Which of 11 crystals of space group P-62m has a mean nearest-neighbour distance of 2.738 Å, within 0.050 Å? Each candidate is calculated in turn. The calculations use r2SCAN+rVV10 in VASP.

For all candidates, the mean atomic mass is known in advance. The values follow.

| candidate | mean atomic mass (u) |
|---|---|
| ScRuGe | 72.9 |
| YAlPd | 74.1 |
| TaN | 97.5 |
| AlBN2 | 16.5 |
| YAlNi | 58.2 |
| ScCuGe | 60.4 |
| ScBN2 | 20.9 |
| Sc5GaN6 | 31.5 |
| CaAgAs | 74.3 |
| Pt2Si | 139.4 |
| B6P5N | 19.5 |

The candidates are crystals of space group P-62m. For such crystals of space group P-62m, earlier results link a higher mean atomic mass with a larger mean nearest-neighbour distance in most cases. The choice relies on this link. The first candidate is ScCuGe. Its mean nearest-neighbour distance comes out at 2.599 Å. The value falls short. A higher mean atomic mass should help. ScRuGe has 72.9 u and gives 2.595 Å. Against the rule of thumb, ScRuGe moved the value away from the target. The mean atomic mass does not settle everything. The search carries on. To raise the value, CaAgAs (mean atomic mass 74.3 u, so higher) is tried: 2.823 Å. The result is too high. Next comes YAlPd, with a lower mean atomic mass of 74.1 u. Its value is 2.762 Å. This crystal is the one sought. The search ends.